# Finding the pressure that gives NaYAsBr (R3m) the wanted mean nearest-neighbour distance

The aim was to find the pressure at which NaYAsBr (R3m) has a mean nearest-neighbour distance of 2.776 Å, to within 0.007 Å, using PET-OMAD-S calculations in UPET 0.3.1. The available runs are restricted to 0, 2, 4, 6 and 8 GPa, and intermediate settings were not computed.

Starting at 8 GPa, we obtain 2.747 Å. So far the result is too low. Because pressure usually brings the atoms closer together, the search continued with 4 GPa and obtained 2.809 Å.

From a straight line through the two latest points, the target should lie at about 6.1 GPa. The closest setting, 6 GPa, gives 2.777 Å. With this the target of 2.776 Å is met within the tolerance, and the search is complete.